# Which shear strain between [010] and [001] gives NbMoAs4 (P2/m) the wanted mean nearest-neighbour distance

The task is to find the shear strain between [010] and [001] that gives NbMoAs4 (P2/m) a mean nearest-neighbour distance of 2.5784 Å within 0.0005 Å. Each run is an r2SCAN calculation in the unnamed plane-wave code. Calculations can only be done at 0, +0.75, +1.5 and +2.25 %.

A first calculation at 0 % returns 2.5810 Å. The opening run was at the limit of the settings and gave too high a value. All other settings are therefore on the same side, and +1.5 % came next. It returned 2.5744 Å. Drawing a straight line through the last two results gives roughly +0.59 %. The next run is at +0.75 %, the nearest available setting, and gives 2.5785 Å. That result is within the tolerance of the target, which ends the search.